Locating a crystal of required band gap among crystals that contain tellurium

The task is to find, among 14 crystals that contain tellurium, one with a band gap of 2.325 eV ± 0.070 eV. The candidates are calculated one after another with LDA in FLEUR MaX-R8.1. The structures were not relaxed with the method used here but were obtained earlier with PBEsol. For all candidates the mean atomic mass is known in advance:

```
candidate	mean atomic mass (u)
SnTe (rock salt)	123
K4SnTe4 (P-43m)	87
LiZnPTe4 (I-4)	88
Pb2TeSe (R-3m)	155
AgInTe2 (P3m1)	119
LiSbTe2 (R-3m)	96
LaTe (rock salt)	133
Sr4Te3S (Pm-3m)	96
Li2Te (antifluorite)	47
ZnCdTe2 (P3m1)	108
BeCdTeSe (R3m)	82
BeCd2Te2S (I-4m2)	87
Zr2InBiTe2 (P-4m2)	127
VTe2 (CdI2 type)	102
```

For crystals that contain tellurium, earlier results suggest that a higher mean atomic mass usually comes with a smaller band gap, so the choice follows that trend. The search begins with K4SnTe4, and the result is 0.691 eV. The result is below the target. The next candidate should have a lower mean atomic mass, and Li2Te (mean atomic mass 47 u) gives 2.343 eV. Since this value is within the tolerance of the target, the crystal is the one sought, found after two runs.